**A prescribed density for TiAu4 (I4/m) and the strain along [100] under uniaxial stress required to reach it**

Calculations with PBEsol, performed with the unnamed plane-wave code, are used to establish at which strain along [100] under uniaxial stress the density of TiAu4 (I4/m) comes to 16.840 g/cm³ within 0.005 g/cm³. The settings open to calculation are restricted to -1.5, -0.75, 0, +0.75 and +1.5 %.

At 0 %, the first run yields 16.796 g/cm³. Because the current result is too low and stretching a crystal usually lowers its density, the search proceeds to −0.75 %. The value found there is 16.820 g/cm³.

From a straight line through the two most recent results, the target is expected at about −1.37 %. At −1.5 %, the closest setting available, 16.841 g/cm³ is obtained. With this result the target of 16.840 g/cm³ is reached within the tolerance, and the search is ended.